Searching crystals of space group P6_3mc that contain phosphorus for a target density

The search asks which of 10 crystals of space group P6_3mc that contain phosphorus has a density of 1.794 g/cm³, within 0.100 g/cm³. The density is calculated with LDA in GPAW, one candidate at a time.

The known mean atomic masses of the candidates are given in the table that follows.

| candidate | mean atomic mass (u) |
|---|---|
| NaSnP | 58 |
| K5AuAsP | 62 |
| In3AsP2 | 80 |
| Ga3As2P | 65 |
| Ga4SbP3 | 62 |
| KSnP | 63 |
| MoPBr | 69 |
| NaCdP | 55 |
| TaPC2 | 59 |
| NaMgP | 26 |

Among crystals of space group P6_3mc that contain phosphorus, earlier results indicate that a higher mean atomic mass mostly goes with a higher density, so the search was steered by the mean atomic mass of each candidate. A first calculation, for MoPBr, returns 6.423 g/cm³. To bring the value down, the search turns to NaMgP, which has a lower mean atomic mass of 26 u. Its result is 1.846 g/cm³. This crystal is therefore the one the search was looking for, found after two runs.